# Working out the strain along [001] under uniaxial stress needed for a given uniaxial stress in BaZrO3 (cubic perovskite)

We used the unnamed code with PBEsol to work out which strain along [001] under uniaxial stress gave BaZrO3 (cubic perovskite) a uniaxial stress of −6.840 GPa, allowing 0.600 GPa either way. Only the settings -2, -1, +1 and +2 % are admissible for the calculations.

At −1 %, the starting point, the calculation gave −3.051 GPa.

At this point the value was too high. We knew that more stretching needs more tensile stress, so we moved to −2 %, which gave −6.421 GPa. This result was close enough to the target of −6.840 GPa, and the search ended after two runs.